Identification of a crystal with a prescribed maximum zone-centre phonon frequency without LO shift among crystals that contain hafnium

A maximum zone-centre phonon frequency without LO shift of 166 cm⁻¹, within 20 cm⁻¹, is sought among 11 crystals that contain hafnium. For this purpose, the candidates are calculated individually with SevenNet at the SevenNet-l3i5 level. For each candidate, the mean nearest-neighbour distance has been obtained in earlier calculations. These values are collected in the table below.

```
candidate   structure  mean nearest-neighbour distance (Å)
HfTa3O8          Cmmm                               2.1701
HfRuSn2O6        C2/m                               2.1165
HfRh3      Cu3Au type                               2.7955
HfNbVSi6           P2                               2.5433
HfTaSi           Ima2                               2.6624
HfSiGeO6           P2                               1.7026
HfTi3VN5          R3m                               2.1282
Hf2TiN2O       I4/mmm                               2.2019
Hf3NbO8          Pmm2                               2.0514
Hf2CuPt        P4/mmm                               2.8308
HfGe3Sn4         P3m1                               2.6415
```

Candidates were chosen with reference to earlier results for crystals that contain hafnium, which show that a larger mean nearest-neighbour distance mostly goes with a lower maximum zone-centre phonon frequency without LO shift. The calculation for HfSiGeO6, chosen as the first candidate, gives 1055 cm⁻¹. A crystal with a larger mean nearest-neighbour distance is required because the result lies above the target. Hf2CuPt, with a mean nearest-neighbour distance of 2.8308 Å, is calculated next and gives 154 cm⁻¹. As this value lies within the tolerance of the target, the search among the crystals was concluded with this candidate.